Which of 8 crystals that contain phosphorus has a maximum atomic spin moment of 1.1 μB, within 0.1 μB? I calculate the maximum atomic spin moment one candidate at a time with rVV10 in VASP. I start from the volumes per atom of the candidates, which earlier calculations provide:

```
candidate  structure  volume per atom (Å³)
NiPS4           C2/m                19.438
CrPS4           C2/m                20.450
Mn2PI           P3m1                24.335
MnPS4           C2/m                20.829
RuPBr          P-6m2                22.061
Mn2PCl          P3m1                20.934
HfVP2           Imm2                16.175
Mn2PBr          P3m1                22.418
```

Within crystals that contain phosphorus, earlier results link a larger volume per atom to a larger maximum atomic spin moment in most cases. I let this steer the search.

First, Mn2PBr: 3.6 μB. Above the target, so the next candidate should have a smaller volume per atom. NiPS4, at 19.438 Å³, gives 0.5 μB. A linear estimate places the target at about 20.015 Å³ in volume per atom. Among the remaining crystals, CrPS4 (20.450 Å³) is nearest. Its result is 2.8 μB. After three runs, I find no untried candidate with a volume per atom between 19.438 Å³ and 20.450 Å³, which is the range where the results so far and the search rule place the wanted crystal. The closest result was that of NiPS4, at 0.5 μB.